Using PBEsol in VASP, we look for the pressure at which the lattice parameter c of Pb6SeS5 (C2/m) comes to 8.23 Å, with a tolerance of 0.01 Å. For this question, the available settings are 0, 2, 4 and 8 GPa, and we cannot compute any values in between.

At 8 GPa, our first run yields 8.11 Å. The current value is too low, and pressure usually shortens the lattice parameters. The next setting is therefore 2 GPa. It returns 8.31 Å. From a linear estimate based on the last two runs, we expect the target near 4.4 GPa. We run at 4 GPa, the closest available setting, and obtain 8.24 Å. The search stops here, with three runs in total, because this value matches 8.23 Å closely enough.

The following table summarises each run of this search in the order it takes place.

| pressure (GPa) | c (Å) |
|---|---|
| 8 | 8.11 |
| 2 | 8.31 |
| 4 | 8.24 |